Searching crystals of space group P1 for a target formation energy

The search covers 9 crystals of space group P1 and seeks a formation energy of -0.628 eV/atom, within 0.020 eV/atom. The formation energy of each candidate is calculated separately with PBEsol in the unnamed plane-wave code. For each candidate, the volume per atom is known from earlier calculations and is given below.

| candidate | volume per atom (Å³) |
|---|---|
| Al5Ga2InAs2P6 | 21.5 |
| Sn4P4IBr3 | 28.2 |
| Al3Ga2InAs6 | 23.6 |
| Al2Ga3InAs4P2 | 22.7 |
| Ge2SnTe2Se | 26.7 |
| PdPt3Si2Ge2 | 15.5 |
| GaAg2BTe3Se | 25.2 |
| Mg4Si2GeSnN8 | 11.7 |
| Ge2BiSbTe5 | 30.7 |

For crystals of space group P1, earlier results indicate that the volume per atom and the formation energy mostly rise together: a larger volume per atom tends to accompany a higher formation energy. The choice of candidates follows this.

First, Al3Ga2InAs6 is calculated, giving a formation energy of -0.348 eV/atom.

Because the result is too high, Al5Ga2InAs2P6 is calculated next. Its volume per atom of 21.5 Å³ is smaller, and it yields -0.446 eV/atom.

A straight line through the previous two results reaches the target at a volume per atom of about 17.6 Å³. Calculating PdPt3Si2Ge2, the closest remaining candidate at 15.5 Å³, gives -0.616 eV/atom.

This crystal fulfils the condition, which concludes the search.